At what biaxial strain in the (001) plane does Zn2CdO3 (Cmc2_1) reach a mean nearest-neighbour distance of 2.0455 Å, within 0.0010 Å? Calculations with MACE-MPA-0 in MACE 0.3.16 can answer that, as follows. Only the following settings can be run: -2, -1, 0, +1 and +2 %.

A first run at +1 % comes out at 2.0382 Å.

The value so far is too low. Since stretching a crystal usually moves its atoms apart, the next setting to try is +2 %, which gives 2.0449 Å. That is within tolerance of the target, so the search stops here.